Search over biaxial strain in the (0001) plane for a specified minimum direct gap of Al4GaP5 (R3m)

At what biaxial strain in the (0001) plane does Al4GaP5 (R3m) have a minimum direct gap of 1.387 eV, within 0.030 eV? This is determined by calculation, using PBEsol in ABINIT 10.8.3. Runs are limited to 0, +1, +2 and +3 %, and no intermediate settings are available.

At 0 % the result is 2.091 eV. Because the first setting was at the edge of the range and its value was too high, the remaining settings all lie in one direction. +1 % follows and returns 1.874 eV. The last two runs, joined by a straight line, point to about +3.2 %. The run at +3 %, the nearest available, gives 1.406 eV. The result is within tolerance of the target of 1.387 eV, and the search closes here.

The following table summarises every run, in the sequence in which each was made.

```
strain (%)  minimum direct gap (eV)
0                             2.091
1                             1.874
3                             1.406
```